Candidates from 12 crystals that contain magnesium are calculated one by one with PBE+D3(BJ) in VASP until one has a refractive index of 2.07 within 0.02. The minimum direct gap of each candidate, known from earlier calculations, is listed below.

```
candidate          minimum direct gap (eV)
MgB2Br8 (P-3m1)                      2.147
MgZnH4O4 (C2/m)                      3.364
MgCl2 (P-4m2)                        5.021
MgSe (wurtzite)                      2.728
Li2MgO2 (P-3m1)                      5.241
MgBr2 (CdI2 type)                    4.377
MgZnBr4 (P2/m)                       3.396
MgSnO2 (I4mm)                        2.054
CaMgHN (I4_1md)                      1.682
MgHgI4 (P-4m2)                       1.752
MgH2O2 (P-3m1)                       4.526
MgI2 (P6_3mc)                        3.765
```

Previous results for crystals that contain magnesium link a larger minimum direct gap mostly to a lower refractive index, and the choice is based on this.

We start with MgB2Br8, whose refractive index comes out as 1.90. A smaller minimum direct gap should raise the result, so MgHgI4 (1.752 eV) is calculated next, giving 2.17. From the last two results, a straight line suggests a minimum direct gap of about 1.898 eV. MgSnO2, with 2.054 eV, is nearest among the rest and gives 2.07. It is thus the crystal sought, identified after three runs.